### Screening crystals that contain fluorine for a target bulk modulus

Goal: a bulk modulus of 45 GPa, within 2 GPa, among 10 crystals that contain fluorine. One candidate per run, calculated with HSE06 in the unnamed code.

The following mean nearest-neighbour distances come from earlier calculations on the candidates.

```
candidate	structure	mean nearest-neighbour distance (Å)
BaMnF6	Fm-3m	1.8992
CoPtF6	R-3	1.9468
BaAsF	Cmcm	2.5893
CaMnF6	Fm-3m	1.8551
MgMnF6	Fm-3m	1.8185
SrMnF6	Fm-3m	1.8760
MgHfF6	R-3	1.9891
MnZnF6	Fm-3m	1.8260
SrNiF6	R-3m	1.8772
CaSiF6	Fm-3m	1.7597
```

Within crystals that contain fluorine, candidates with a larger mean nearest-neighbour distance have mostly shown a lower bulk modulus in earlier results, which directs the selection. First, SrNiF6 is calculated. Its bulk modulus is 56 GPa. Since the value is too high, the next candidate is MgHfF6, whose mean nearest-neighbour distance is larger (1.9891 Å). Result: 72 GPa. The result for MgHfF6 moved away from the target, against the rule of thumb, so mean nearest-neighbour distance is not all that counts. The search continues. Since the value is too high, the next candidate is BaAsF, whose mean nearest-neighbour distance is larger (2.5893 Å). Result: 46 GPa. The search stops here, since this crystal matches 45 GPa.